## Screening of crystals that contain zirconium for a target formation energy

The aim was to identify, among 10 crystals that contain zirconium, a crystal whose formation energy equals −0.935 eV/atom to within 0.050 eV/atom. Calculations at the PBEsol level were run with VASP for one candidate at a time. From earlier calculations, the following values of volume per atom are available for the candidates.

<table>
<tr><th>candidate</th><th>structure</th><th>volume per atom (Å³)</th></tr>
<tr><td>Zr2HfC3</td><td>P-3m1</td><td>12.6</td></tr>
<tr><td>ZrSnSe4</td><td>Cmmm</td><td>26.6</td></tr>
<tr><td>Zr2Ti2Si3Ge</td><td>Pm</td><td>16.2</td></tr>
<tr><td>ZrCo6Si2Pb4</td><td>P-6m2</td><td>15.2</td></tr>
<tr><td>ZrAuSiAs</td><td>P4/nmm</td><td>17.5</td></tr>
<tr><td>ZrNi6Si6</td><td>P6/mmm</td><td>12.0</td></tr>
<tr><td>ZrHfTi2N4</td><td>I4/mmm</td><td>10.6</td></tr>
<tr><td>Zr6SnPbO8F12</td><td>F-43m</td><td>11.5</td></tr>
<tr><td>Zr2AlRh4Pb</td><td>R-3m</td><td>16.5</td></tr>
<tr><td>Zr5AlSiC3</td><td>R3m</td><td>15.7</td></tr>
</table>

For crystals that contain zirconium, it was found earlier that the formation energy is mostly higher where the volume per atom is larger. This trend is used in selecting candidates.

1. A first calculation for Zr2AlRh4Pb gave −0.739 eV/atom.
2. A result above the target was obtained, so Zr5AlSiC3 was selected, having a smaller volume per atom of 15.7 Å³. The calculation gave −0.829 eV/atom.
3. Since the last result was too high, a candidate with a smaller volume per atom was taken. For ZrCo6Si2Pb4 (15.2 Å³), 0.088 eV/atom was obtained.
4. The result for ZrCo6Si2Pb4 moved away from the target, contrary to the rule of thumb. The volume per atom is therefore not the only factor, and the search was continued. Since the last result was too high, a candidate with a smaller volume per atom was taken. For ZrHfTi2N4 (10.6 Å³), −1.908 eV/atom was obtained.
5. A linear estimate from the last two results indicated a volume per atom of about 12.8 Å³. The nearest remaining candidate, Zr2HfC3 (12.6 Å³), yielded −0.966 eV/atom.

This crystal is therefore the one that was sought, and the search is ended.